## Screening aluminium-doped crystals for a given substitution energy

Which of 12 aluminium-doped crystals has a substitution energy of -0.513 eV, within 0.040 eV? I calculate the substitution energy one candidate at a time with PBEsol in GPAW.

I start from the changes in volume per atom of the candidates, which earlier calculations provide:

| candidate | crystal structure | defect | change in volume (%) |
|---|---|---|---|
| SiGe | P6_3mc | Al-doped, cell of 32 atoms | 0.793 |
| Ga2InAs3 | Pmm2 | Al-doped, cell of 24 atoms | -0.290 |
| ZnSiH2O4 | Pm | Al-doped, cell of 32 atoms | 0.630 |
| Si7Ge6C | R3 | Al-doped, cell of 28 atoms | 0.642 |
| CoSi2 | R-3m | Al-doped, −2.25% biaxial strain in the (111) plane, cell of 24 atoms | 2.365 |
| Si6SnC | P1 | Al-doped, cell of 32 atoms | -1.939 |
| CdSnSe2 | P4/mmm | Al-doped, cell of 32 atoms | -0.299 |
| Sn2PbC3 | P3m1 | Al-doped, cell of 24 atoms | -1.990 |
| Si3Ge4Sn | R3m | Al-doped, cell of 32 atoms | -1.425 |
| Si5Ge2Sn | P3m1 | Al-doped, cell of 32 atoms | 0.426 |
| SiGe2 | P3m1 | Al-doped, +4.5% biaxial strain in the (0001) plane, cell of 24 atoms | 0.406 |
| TaGa3 | I4/mmm | Al-doped, cell of 36 atoms | -0.024 |

I rely on a trend from earlier results for aluminium-doped crystals: those whose change in volume per atom is larger mostly have a substitution energy that is higher. Starting with Al-doped SiGe, I obtain 0.537 eV. Above the target, so the next candidate should have a smaller change in volume per atom. Al-doped CdSnSe2, at -0.299 %, gives -0.035 eV. Drawing a straight line through the last two points, I expect the target at a change in volume per atom of roughly -1.212 %. I pick Al-doped Si3Ge4Sn (-1.425 %) and get -0.206 eV. That is too high, so I turn to a crystal with a smaller change in volume per atom: Al-doped Si6SnC, at -1.939 %. It gives -0.337 eV. The result is above the target. Next is Al-doped Sn2PbC3, whose change in volume per atom is smaller at -1.990 %. It gives -0.529 eV. This crystal meets the target, which ends the search after five runs.